## On the biaxial strain in the (11-20) plane required for a chosen density in ZrN (NiAs type)

This search looks for the biaxial strain in the (11-20) plane at which the density of ZrN (NiAs type) equals 7.327 g/cm³, with a tolerance of 0.008 g/cm³. The calculations are done with PET-MAD-S 1.6 in UPET 0.3.1. No setting other than -1.5, -1, -0.5 and 0 % is available for a run.

The search begins at 0 %, which gives 7.270 g/cm³. So far the result is too low. It is known that stretching a crystal usually lowers its density. The search therefore moves to -1 %, which gives 7.378 g/cm³. A straight line through the last two runs reaches the target at about -0.53 %. The nearest available setting is -0.5 %, which gives 7.323 g/cm³. The search ends here, after three runs. The result is within the tolerance.

All runs are collected in the following table, in chronological order.

```
strain (%)  density (g/cm³)
0                     7.270
-1                    7.378
-0.5                  7.323
```